# Search among crystals of two elements for a target maximum zone-centre phonon frequency without LO shift

A maximum zone-centre phonon frequency without LO shift of 510 cm⁻¹, within 10 cm⁻¹, is looked for among 11 crystals of two elements. Candidates are calculated singly with optB88-vdW in SIESTA 5.4.2. For reference, volume per atom is listed below for all candidates, taken from calculations made earlier.

```
candidate	structure	volume per atom (Å³)
AuO2	R-3m	12.76
IrPb	P6/mmm	22.51
FePt	P4/mmm	14.10
MoN	NiAs type	10.20
NaBi	P4/mmm	29.07
Ba2N	R-3m	33.23
AlRu	CsCl type	13.79
NaSb	P4/mmm	26.55
WSe2	P6_3/mmc	21.31
CrSe2	P-3m1	20.94
TiC	rock salt	10.25
```

Earlier results for crystals of two elements show that those with a larger volume per atom mostly have a lower maximum zone-centre phonon frequency without LO shift. This was used to guide the choice of candidates.

1. A first calculation for CrSe2 yields 242 cm⁻¹.
2. With the result below the target, MoN is calculated next, as its volume per atom of 10.20 Å³ is smaller. This yields 608 cm⁻¹.
3. Fitting a straight line to the last two results gives a volume per atom of about 13.08 Å³. So AuO2 is next, at 12.76 Å³. Its result is 432 cm⁻¹.
4. The linear estimate from the last two results is a volume per atom of about 11.63 Å³. The remaining candidate nearest to that is TiC, at 10.25 Å³, and it gave 508 cm⁻¹.

508 cm⁻¹ is calculated for TiC, so the target is met.